# Which of the crystals of space group R3m comes closest to a target mean nearest-neighbour distance

The question is which of 12 crystals of space group R3m has a mean nearest-neighbour distance of 2.212 Å, within 0.030 Å. The mean nearest-neighbour distance is calculated with PBEsol in Quantum ESPRESSO, one candidate at a time. Below is the mean atomic mass of each candidate, which is known in advance.

| candidate | mean atomic mass (u) |
|---|---|
| Co7W3Mo3 | 96 |
| GeC | 42 |
| CoCu2Ag2 | 80 |
| YCuSO | 50 |
| GaSb3As3P | 86 |
| ZrGeC2 | 47 |
| IrHS2 | 64 |
| NiCu2Pt | 95 |
| K2IBrO6 | 38 |
| GaIn4SbAs4 | 95 |
| Hf3TiC3N | 79 |
| In8SbAs2P5 | 84 |

Earlier results for crystals of space group R3m show that those with a higher mean atomic mass mostly have a larger mean nearest-neighbour distance, which helps guide the choice.

Starting with In8SbAs2P5, the result is 2.571 Å.

That is too high, so a crystal with a lower mean atomic mass comes next: YCuSO, whose mean atomic mass is 50 u. It gives 2.205 Å.

This crystal matches 2.212 Å within tolerance, which ends the search.